## Determination of the thickness of a hydrogen-capped film with (11-20) faces at which Si3Ge (R3m) attains a specified minimum direct gap

For Si3Ge (R3m), runs with HSE06@PBE in GPAW were used to locate the thickness of a hydrogen-capped film with (11-20) faces that gives a minimum direct gap of 1.57 eV ± 0.03 eV. The geometries used here were obtained from an earlier relaxation with PBEsol. The search is restricted to the computed settings, namely 5.8, 7.8, 9.7 and 11.6 Å.

The first run, at 9.7 Å, gives 1.65 eV. This is above the target. Since one run does not show which direction to take, a second run is made at 5.8 Å, giving 2.14 eV. The last step went the wrong way. A run on the other side, at 11.6 Å, gives 1.55 eV. As the result falls within the tolerance, the search is complete.